Finding a crystal with the wanted minimum direct gap among crystals that contain strontium

Using AM05 in SIESTA 5.4.2, we go through 13 crystals that contain strontium one at a time, looking for a minimum direct gap of 1.71 eV within 0.10 eV. We start from known values. Earlier calculations give the following formation energies:

| candidate | structure | formation energy (eV/atom) |
|---|---|---|
| BaSr2Ti3O9 | P4/mmm | -3.3729 |
| SrZnNF | P4/nmm | -1.7337 |
| Sr4IBr7 | Cm | -2.2335 |
| SrGa2Te4 | Cccm | -0.7638 |
| Sr2ZrHfS2O4 | I4/m | -2.8058 |
| Sr3LaTa3O12 | R3m | -3.1901 |
| Sr2NbBiO6 | Amm2 | -2.4255 |
| Sr2GaAgO4 | P4/mmm | -2.0421 |
| SrCuBiS3 | Cmcm | -0.9456 |
| SrSnN2 | P4/nmm | -0.4431 |
| Sr3ZnO4 | Cmmm | -2.3804 |
| Sr2ZrPbO6 | P4/mmm | -2.4833 |
| SrTiN2 | P4/nmm | -1.6579 |

For crystals that contain strontium, earlier results suggest a simple rule: a higher formation energy mostly means a smaller minimum direct gap. We follow it here. The first candidate, SrZnNF, comes out at 1.44 eV. The value is too low. Going to a lower formation energy, the next candidate is Sr2GaAgO4 at -2.0421 eV/atom, giving 1.75 eV. Close enough to 1.71 eV. This crystal is the one we were after.